## Finding the biaxial strain in the (100) plane at which TiWMo2Te8 (Cm) reaches a given volume per atom

In this exercise, the biaxial strain in the (100) plane is varied until the volume per atom of TiWMo2Te8 (Cm) equals 25.848 Å³ within 0.020 Å³. The values are calculated with rev-vdW-DF2 using VASP. Only the settings 0, +0.5, +1 and +1.5 % may be used for runs. Intermediate values are not accessible.

Starting at +0.5 %, we obtain 25.683 Å³. We know from physics that stretching a crystal usually gives it more volume. With the present value too low, the appropriate next setting is +1 %, and the calculation there gives 25.838 Å³. This lies within the tolerance of the target, and the search ends here after two runs.